Search among crystals of three elements for a given Young's modulus

Among 9 crystals of three elements, one with a Young's modulus of 88.57 GPa, within 10.00 GPa, is sought. Each candidate gets its own PBEsol calculation in SIESTA 5.4.2.

From earlier calculations, mean nearest-neighbour distance for each candidate is as follows.

| candidate | structure | mean nearest-neighbour distance (Å) |
|---|---|---|
| Ca2PBr | R-3m | 2.892 |
| NaTaO2 | P6_3/mmc | 2.187 |
| KGa2In | Heusler | 3.138 |
| Cd2TeSe | R3m | 2.697 |
| ZnCdCl4 | I-4 | 2.328 |
| AlInS2 | Pmn2_1 | 2.386 |
| Pb2TeS | P4/mmm | 3.119 |
| MgZnO2 | P4/mmm | 2.123 |
| TiAlCu2 | Heusler | 2.580 |

For crystals of three elements, earlier calculations found a lower Young's modulus mostly where the mean nearest-neighbour distance is larger. The next candidate is picked on that basis.

Starting with MgZnO2: 264.04 GPa. The value lies above the target. A larger mean nearest-neighbour distance is called for, and Cd2TeSe, at 2.697 Å, gives 35.87 GPa. The last two results give a linear estimate of about 2.564 Å for the mean nearest-neighbour distance. Among the remaining crystals TiAlCu2 is closest, at 2.580 Å. It gives 172.46 GPa. Target 88.57 GPa not reached. The rule behind the search and the results to date point to a mean nearest-neighbour distance between 2.580 Å and 2.697 Å. No untried candidate lies there. The closest result came from Cd2TeSe, with 35.87 GPa.